The question is at which biaxial strain in the (001) plane the volume per atom of Sb4Te3Se3 (Cm) reaches 27.81 Å³, within 0.03 Å³. Calculations with LDA in VASP 6.6.1 provide the answer. Calculations are available only at -2.25, -1.5, -0.75 and 0 %, so the search is confined to these settings.

The search begins at 0 %, where the value is 28.26 Å³.

Because stretching a crystal usually gives it more volume, a result that is too high points to the side of the range where −0.75 % lies, and the run at that setting gave 28.04 Å³.

A straight line through the last two results reaches the target at about −1.53 %. The nearest available setting is −1.5 %, which gives 27.82 Å³.

This is close enough to the target of 27.81 Å³, and the search ended after three runs.

The following table gathers all of the runs described above, arranged in the order in which they were made.

| strain (%) | volume per atom (Å³) |
|---|---|
| 0 | 28.26 |
| −0.75 | 28.04 |
| −1.5 | 27.82 |